**Target band gap of AlGa2N3 (P6_3mc): determination of the required biaxial strain in the (10-10) plane**

At which biaxial strain in the (10-10) plane does the band gap of AlGa2N3 (P6_3mc) come to 2.660 eV, within 0.009 eV? This is answered by PBEsol calculations carried out in SIESTA 5.4.2. Results can be obtained at -3, -2, -1 and 0 % and at no intermediate or additional settings.

A first run is made at −2 %, giving 2.728 eV.

This is too high, and the direction is not yet known, so a second run is made at −3 %. It gives 2.773 eV.

The step was in the wrong direction. At −1 %, on the opposite side, 2.666 eV is obtained.

This is within the tolerance, and the search ends.

The runs are summarised in the following table, in order of execution.

```
strain (%)  band gap (eV)
−2                  2.728
−3                  2.773
−1                  2.666
```